**Finding the biaxial strain in the (0001) plane that gives Ta2NbMoP4 (P3m1) a chosen density**

We asked at which biaxial strain in the (0001) plane the density of Ta2NbMoP4 (P3m1) reaches 9.123 g/cm³, to within 0.030 g/cm³, and answered this with PBEsol calculations in GPAW. The setting can take only the values 0, +1.5, +3 and +4.5 %, and no other values were available for the calculations.

We started at +3 %, which gives 8.891 g/cm³. Our value is too low. We know that stretching a crystal usually lowers its density, so the next setting to try is 0 %, and it yields 9.223 g/cm³. The linear estimate based on the last two runs is about +0.9 %. At +1.5 %, the nearest setting available, the result is 9.056 g/cm³. The search ends without a setting that satisfies the tolerance. Although the target of 9.123 g/cm³ falls between the results at 0 % and +1.5 %, both miss it by more than the tolerance. The nearer result is that of +1.5 %, at 9.056 g/cm³, and interpolating linearly gives about +0.9 %.